The aim is the biaxial strain in the (100) plane at which ZrHfS4 (P2/m) has an in-plane stress of -3.40 GPa, to within 0.30 GPa. Calculations use SevenNet-0+D3(BJ) in SevenNet. The choice is limited to -2, -1, +1 and +2 %, since calculations are possible at these settings and at no others.

A first run at +1 % yields 1.54 GPa. It is known that more stretching needs more tensile stress. Because the current value is too high, the next run used -1 % and obtained -1.59 GPa. A straight line through the last two runs reaches the target at about -2.2 %. The nearest available setting, -2 %, gives -3.23 GPa. That result is within the tolerance, and the search stops after three runs.